### Which pressure brings InCuCl4 (P2/m) to the wanted band gap

I searched for the pressure at which the band gap of InCuCl4 (P2/m) is 0.819 eV, give or take 0.020 eV, using PBE+D3(BJ) in Quantum ESPRESSO. Runs are possible at 0, 2, 4 and 8 GPa and at no setting in between.

The run at 0 GPa came first, with 0.512 eV. After the first result came back too low at an end of the range, the search could only go one way. 2 GPa was next in line and returned 0.601 eV.

The last two runs, joined by a straight line, point to roughly 6.9 GPa. I used 8 GPa, the closest available, and it gave 0.827 eV. With that, the target of 0.819 eV is met within the tolerance, and the search is done.